For LaAgSO (P4/nmm), the surface energy is to be brought to 0.778 J/m², within 0.002 J/m², by choice of thickness of a film with (100) faces. Each run is a calculation with PBE in VASP. Admissible settings: 4.1, 8.2, 12.3 and 16.4 Å. No intermediate values can be computed.

A first calculation at 8.2 Å returns 0.748 J/m². This is too low. One run does not show which way to go, so a second run is made at 12.3 Å. It gives 0.774 J/m². The value moved toward the target but did not reach it. Going further, to 16.4 Å, gives 0.778 J/m². The deviation from the target 0.778 J/m² is within the tolerance. The search ends here.